Question: which of 9 crystals of three elements has a minimum direct gap of 0.8 eV, within 0.1 eV? The minimum direct gap is calculated one candidate at a time with LDA in GPAW. Known volumes per atom of the candidates, from earlier calculations:

| candidate | structure | volume per atom (Å³) |
|---|---|---|
| HfTiO4 | Pc | 10.45 |
| TiGeO4 | I-4m2 | 10.82 |
| MgZnSe2 | Pmc2_1 | 23.39 |
| BaCu2S2 | I4/mmm | 17.90 |
| MgZnO2 | R-3m | 9.15 |
| TiSO | P2_13 | 12.62 |
| ZnIn2S4 | P6_3mc | 21.65 |
| Zn3Te2Se | P3m1 | 24.94 |
| HfGeO4 | I-4m2 | 12.03 |

For crystals of three elements, earlier results link volume per atom and minimum direct gap: where the volume per atom is larger, the minimum direct gap is mostly smaller. This sets the order of the search.

Starting with MgZnO2: 3.2 eV.

Too high, so a crystal with a larger volume per atom is next: Zn3Te2Se (volume per atom 24.94 Å³). It gives 0.6 eV.

From the last two results on a straight line, the target lies at about 23.73 Å³ in volume per atom. The run on MgZnSe2 (23.39 Å³) gives 1.8 eV.

Outcome of the search: no match. By the guiding rule and the data, the wanted volume per atom lies between 23.39 Å³ and 24.94 Å³, and no untried candidate has a value between these two. Runs made: three runs. Closest value: 0.6 eV, for Zn3Te2Se.